# Selection among crystals of space group P-1 by volume per atom

A crystal with a volume per atom of 19.81 Å³ within 0.40 Å³ is sought among 11 crystals of space group P-1. The calculations, performed one candidate at a time, employ r2SCAN in VASP.

The mean atomic mass of each candidate, already known, is listed below.

| candidate | mean atomic mass (u) |
|---|---|
| HfSi2GeO8 | 36.3 |
| In2PO5 | 42.6 |
| TaV3B4 | 47.1 |
| NaP3H2O9 | 17.5 |
| LiV4BiO12 | 34.0 |
| Hf3SnO8 | 65.2 |
| RbIn2AgBr8 | 88.5 |
| TiSi2GeO8 | 25.4 |
| Mg2ZnNiF8 | 27.1 |
| SrGe2O5 | 39.1 |
| ZrHfSn2O8 | 52.9 |

For crystals of space group P-1, prior data suggest that the mean atomic mass and the volume per atom rise together: a higher mean atomic mass mostly coincides with a larger volume per atom. This relation is used to guide the search.

The initial candidate, LiV4BiO12, returns a volume per atom of 11.86 Å³. This result is too low, so a crystal with a higher mean atomic mass is chosen next: ZrHfSn2O8, with a mean atomic mass of 52.9 u. It gives 12.42 Å³. With the result too low, Hf3SnO8 is selected for its higher mean atomic mass (65.2 u). Its calculated value is 13.81 Å³. The value lies below the target. The next candidate, RbIn2AgBr8, has a higher mean atomic mass of 88.5 u and gives 31.63 Å³. After four runs, no crystal satisfying the criterion was identified. The closest result is 13.81 Å³ for Hf3SnO8. According to the guiding rule and the data collected, the sought crystal should exhibit a mean atomic mass between 65.2 u and 88.5 u, and none of the candidates not yet examined lies there.